**Finding the share of N replaced by C that gives BN (sheet) a target maximum gap near the Fermi level**

We want the maximum gap near the Fermi level of BN (sheet) to come to 3.500 eV, give or take 0.060 eV, and we look for the share of N replaced by C that does this. Each run is a PBE calculation in VASP. Our choice is restricted to 0, 6.25, 11.11 and 25 %, because these are the only settings at which a run can be done.

The starting run at 25 % comes out at 3.100 eV. The first run used a setting at one end of the range, and its value came out too low. That leaves only settings on one side, so the next run uses 11.11 %, which gives 3.331 eV. A linear estimate from the last two runs puts the target near 0.9 %. We run at 0 %, the closest available setting, and get 4.661 eV. The runs at 0 % and 11.11 % enclose the target. The next one, at 6.25 %, gives 3.470 eV. This is close enough to 3.500 eV, so the search is complete after four runs. Interpolated between the runs, exactly 3.500 eV corresponds to about 6.09 %.